Screening crystals of space group Cmmm for a target formation energy

For 14 crystals of space group Cmmm, the formation energy is computed candidate by candidate with LDA in VASP until one reaches -0.55 eV/atom within 0.10 eV/atom. The following table lists the known mean atomic mass of each candidate.

```
candidate   mean atomic mass (u)
Co3PdSi8                      42
AlRe2B2                       84
Ag2AuSn3                     128
Ga2HgAs2                      98
Ta2CuRu                      132
ZrTi2Pb3O9                    64
MnSnO4                        40
ZrTiSi2                       49
Nb2O5                         38
NiPd3Si8                      50
W3MoO12                       52
Ni2Pt                        104
ZnCuF4                        34
VCoS4                         40
```

Previous results for crystals of space group Cmmm establish a tendency for the formation energy to be higher where the mean atomic mass is higher. The search makes use of this.

The first candidate, NiPd3Si8, gives a formation energy of -0.32 eV/atom.

This is above the target, so the next candidate has a lower mean atomic mass: Co3PdSi8, with a mean atomic mass of 42 u. It gives -0.54 eV/atom.

With this result, the crystal matching the target of -0.55 eV/atom is found.